**Band gap of crystals that contain sodium and selection of a candidate**

The aim is to identify which of 12 crystals that contain sodium has a band gap of 9.4 eV, within 0.2 eV. The band gap is calculated for one candidate at a time with HSE06 in VASP 6.6.1. Prior to these calculations, the structures had been relaxed using r2SCAN. The candidates and their previously known mean atomic masses are as follows.

\begin{tabular}{lrr}
\hline
candidate & structure & mean atomic mass (u) \\
\hline
NaMgAs & P4/nmm & 40.7 \\
NaInS2 & I-42d & 50.5 \\
Na3TlF6 & Fm-3m & 38.7 \\
NaBiSe2 & P4/mmm & 97.5 \\
Na2PdI6 & I4/mmm & 101.5 \\
NaS & P-62m & 27.5 \\
NaTi2BiO6 & P4mm & 42.4 \\
K2NaRhF6 & Fm-3m & 31.8 \\
NaLi2As & Heusler & 27.9 \\
Na3ScF6 & P2\_1/c & 22.8 \\
NaNbO3 & R3m & 32.8 \\
NaBiTe2 & R-3m & 121.8 \\
\hline
\end{tabular}

Earlier results for crystals that contain sodium show that those with a higher mean atomic mass mostly have a smaller band gap. This is used to guide the choice of candidates. The search begins with NaTi2BiO6, giving 3.8 eV. Being below the target, the result points to a lower mean atomic mass. For Na3ScF6 (mean atomic mass 22.8 u), the calculation gave 9.4 eV. The target of 9.4 eV is thereby met within the tolerance, and this crystal is identified as the one sought.